## Finding a crystal with a given mean nearest-neighbour distance among crystals of space group P4/mmm

This study searches among 10 crystals of space group P4/mmm for one with a mean nearest-neighbour distance of 2.41 Å, to within 0.04 Å, calculating candidates one by one with PBE+D3(BJ) in VASP. The mean atomic mass is already known for each candidate and is listed in the following table.

```
candidate  mean atomic mass (u)
CsPbBr2Cl                   107
AlCu                         45
Rb5PF2                       62
SrMgO2                       36
Tl2BiSb                     185
NaBiS2                       74
AlIn                         71
CdCuO2                       52
KCuF2                        35
AlCuO2                       31
```

In earlier results for crystals of space group P4/mmm, candidates with a higher mean atomic mass have mostly had a larger mean nearest-neighbour distance. This is used here to narrow the choice.

We begin with AlIn, for which the calculation gives 3.03 Å.

The value is above the target. The next candidate therefore has a lower mean atomic mass: AlCuO2, at 31 u, gives 1.96 Å.

Joining the last two results with a straight line points to a mean atomic mass of about 48 u. Among those still untried, AlCu (45 u) is nearest, and its result is 2.57 Å.

A straight line through the last two results puts the target at a mean atomic mass of about 41 u. Of the candidates left, SrMgO2 (36 u) comes nearest, and it gave 2.40 Å.

This crystal is therefore the one that was looked for, and the search ends here.